Goal: find which of 16 crystals of space group P4/mbm has a density of 8.03 g/cm³, within 0.20 g/cm³. We calculate the density one candidate at a time with PBE in VASP.

The candidates with their known mean atomic mass:

```
candidate  mean atomic mass (u)
CaLiF3                       21
GaP2                         44
Cd3O                         88
La2O                         98
Te                          128
HfBr2F2                      75
CuH2                         22
AlH3                          8
KBeCl3                       31
Sn2As3                       92
Zr3P2                        67
K2ZrO2                       40
Cd3Te2                      118
Al2Pt                        83
PtMo2Te2                    128
Se                           79
```

Among crystals of space group P4/mbm, a higher mean atomic mass mostly goes with a higher density in earlier results. We use that to guide the choice.

1. Run 1 is PtMo2Te2, and the density comes out as 10.94 g/cm³.
2. Since the value exceeds the target, the next candidate is Al2Pt, whose mean atomic mass is lower at 83 u. Its result is 8.22 g/cm³.

This one fits 8.03 g/cm³ within the tolerance, so the search ends here after two runs.